**Screening crystals of space group Amm2 that contain silicon by density**

To find which of 11 crystals of space group Amm2 that contain silicon has a density of 5.03 g/cm³, within 0.20 g/cm³, we run MACE-MPA-0 calculations in MACE 0.3.16 on one candidate at a time.

Here are the candidates with their known mean atomic mass:

| candidate | mean atomic mass (u) |
|---|---|
| PtWMoSi3 | 93.19 |
| TiCoSi4 | 36.52 |
| Zr2Si3Ge | 56.56 |
| Pd5PtSi3 | 90.16 |
| TiNbSi4 | 42.19 |
| NbWSi2Ge2 | 79.70 |
| Si4Ge3C | 42.78 |
| Co3PtSi2Ge2 | 71.66 |
| TiVSi4 | 35.19 |
| VWSi3Ge | 65.28 |
| TiTaSi4 | 56.86 |

In earlier results for crystals of space group Amm2 that contain silicon, the density mostly rises with the mean atomic mass, so a higher mean atomic mass points to a higher density. This guides our choice.

Candidate one is NbWSi2Ge2, and its density is 8.89 g/cm³. Since the value is too high, the next candidate has a lower mean atomic mass: Si4Ge3C with 42.78 u, giving 3.82 g/cm³. Fitting a straight line to the last two points suggests a mean atomic mass of about 51.59 u. The candidate closest to that is Zr2Si3Ge (56.56 u): 5.53 g/cm³. The search ends here without a match. From the results so far and the search rule, the crystal we want should have a mean atomic mass between 42.78 u and 56.56 u, but none of the untried candidates falls in that range. The closest result was that of Zr2Si3Ge, at 5.53 g/cm³.